Calculations with MACE-MPA-0+D3(BJ) in MACE are run on 8 crystals that contain oxygen, one after the other, until one has a density of 7.189 g/cm³ within 0.090 g/cm³.

The table below gives the known mean atomic mass for each candidate.

| candidate | structure | mean atomic mass (u) |
|---|---|---|
| Zr3Hf3Si2O16 | C2 | 46.7 |
| SrZrO3 | cubic perovskite | 45.4 |
| Na2ZnGeO4 | C2/m | 31.0 |
| GaO | I4/mmm | 42.9 |
| Ca2SiO4 | P2_1/c | 24.6 |
| Ba2CaTi3O9 | Amm2 | 40.2 |
| BaSrHf2O6 | P4/mmm | 67.8 |
| HfSiGe2O8 | Cmmm | 40.0 |

Among crystals that contain oxygen, earlier results link a higher mean atomic mass to a higher density in most cases. We use this to choose.

The first candidate is Ca2SiO4. Its density comes out at 3.002 g/cm³. Too low. Next is Zr3Hf3Si2O16, whose mean atomic mass is higher at 46.7 u. The result is 7.204 g/cm³. This is the crystal sought. The search ends after two runs.